Finding the pressure that gives TiAl2PbO6 (I-42m) a chosen lattice parameter a

For TiAl2PbO6 (I-42m), I searched for the pressure that gives a lattice parameter a of 5.07 Å within 0.01 Å, using calculations with PBE in VASP. Runs were possible only at 0, 5, 10, 15 and 20 GPa, so I had to choose from these values.

I began with a run at 0 GPa, which gave 5.31 Å. The value so far was too high. Since pressure usually shortens the lattice parameters, I moved to 10 GPa, which gave 5.17 Å.

The straight line through the two most recent points meets the target at about 17.1 GPa, so I chose 15 GPa as the nearest possible setting. This gave 5.12 Å. Using the last two runs for a linear estimate, I expected the target at roughly 20.0 GPa. At 20 GPa, the closest setting I had, the result was 5.07 Å. At 20 GPa I got 5.07 Å, which meets the target, so the search ended here after four runs.